**Finding a crystal with a wanted density among crystals that contain indium**

Using r2SCAN+SOC in the unnamed plane-wave code, I calculated the density for one candidate at a time, to find which of 10 crystals that contain indium reaches 11.564 g/cm³ within 0.300 g/cm³. For all candidates the mean atomic mass was already available, as follows:

| candidate | structure | mean atomic mass (u) |
|---|---|---|
| Y3Mg2In | P-3m1 | 72 |
| Hf3InN4 | Pm-3m | 88 |
| AlIn3As3N | P3m1 | 76 |
| In3Ni2 | P-3m1 | 92 |
| InAgAu2Sb | P3m1 | 148 |
| InN | rock salt | 64 |
| InAu | NiAs type | 156 |
| In2AuBiSe2 | I-4m2 | 132 |
| In2SbN | R3m | 91 |
| InAg6Sn | P-6m2 | 110 |

For crystals that contain indium, earlier results indicate that the density is mostly higher where the mean atomic mass is higher. The choice of candidates followed this.

1. The search began with InAg6Sn, which gave 9.844 g/cm³.
2. Since this falls short of the target, I turned to a crystal with a higher mean atomic mass, namely InAgAu2Sb (148 u), and obtained 10.961 g/cm³.
3. That is too low, so I took a crystal with a higher mean atomic mass next: InAu, with a mean atomic mass of 156 u. It gave 11.694 g/cm³.

This is the crystal I was looking for, so the search ends here.